The task is to identify, from 11 point defects in crystals that contain selenium, a crystal whose change in volume per atom equals -1.55 % within 0.20 %. I proceed candidate by candidate, calculating the change in volume per atom with PBEsol in the unnamed plane-wave code. The table below gives the distance to the site's neighbours for each candidate, as obtained in earlier calculations.

| candidate | crystal structure | defect | mean distance to neighbours (Å) |
|---|---|---|---|
| InCuSe2 | I-42d | 25% W | 2.3771 |
| Ni3Se4 | C2/m | Br-doped, cell of 28 atoms | 2.5242 |
| CdAg2SnSeS3 | Cm | Co-doped, cell of 32 atoms | 2.2467 |
| Zn3TeSeS | P3m1 | Cl-doped, cell of 36 atoms | 2.6380 |
| Zn7TeSe2S4 | R3m | In-doped, cell of 42 atoms | 2.6740 |
| Cd4Te2SeS | Pm | Sb-doped, cell of 32 atoms | 2.7391 |
| CdHgSeS | Pmm2 | Bi-doped, cell of 32 atoms | 2.8031 |
| MgCu2SiSe4 | Pmn2_1 | S-doped, cell of 32 atoms | 2.2893 |
| GaCuHg2Se4 | I-42m | Sb-doped, cell of 32 atoms | 2.7894 |
| Bi2SeO2 | I4/mmm | Ga-doped, cell of 25 atoms | 1.9001 |
| GaInSe3 | R32 | Al-doped, cell of 30 atoms | 2.5749 |

Among point defects in crystals that contain selenium, a larger distance to the site's neighbours has mostly gone together with a larger change in volume per atom in earlier results, and I let this guide my choice.

The search starts with Br-doped Ni3Se4. Its change in volume per atom is 1.03 %.

Too high. The next choice is therefore Co-doped CdAg2SnSeS3, with a smaller distance to the site's neighbours of 2.2467 Å. Its result is -1.87 %.

A linear estimate from the last two results places the target near a distance to the site's neighbours of 2.2773 Å. The closest remaining candidate is S-doped MgCu2SiSe4 (2.2893 Å), which gives -1.07 %.

The search therefore ends without a match. Taken together with the rule I followed in choosing candidates, the results so far place the wanted crystal at a distance to the site's neighbours between 2.2467 Å and 2.2893 Å, yet none of the candidates I have not tried falls in that interval. The nearest result came from Co-doped CdAg2SnSeS3, at -1.87 %.